Screening crystals that contain silver for a crystal with a given effective electron mass

We search 11 crystals that contain silver for an effective electron mass of 0.777 mₑ, within 0.020 mₑ, running PBE in VASP 6.6.1 for one candidate at a time.

We start from the band gap of each candidate, known from earlier calculations:

```
candidate,structure,band gap (eV)
AgBiO2,R-3m,0.94
Ag6TeSCl2,C2,0.50
Cs2GaAgCl6,P-3m1,2.36
Ag2CO3,P-1,1.09
Na3Ag3Au2Se4,Cm,0.64
Ag2SiF6,Fm-3m,2.37
Ag6BiSbSe6,R3,0.71
LiAg3Cl4,P-43m,1.96
RbAgS,I4/mmm,1.71
LaAgTeSe,P2_1/c,0.66
K2VAgS4,Fddd,1.31
```

Among crystals that contain silver, a larger band gap has mostly gone with a larger effective electron mass in earlier results, and this guides which candidate we try.

1. Candidate one: Na3Ag3Au2Se4. Result: 0.437 mₑ.
2. Because the result is too low, AgBiO2 is calculated next. Its band gap of 0.94 eV is larger, and it yields 0.444 mₑ.
3. That's too low, so next is a crystal with a larger band gap: Ag2CO3, at 1.09 eV. It gives 0.786 mₑ.

This crystal meets the target, and the search ends after three runs.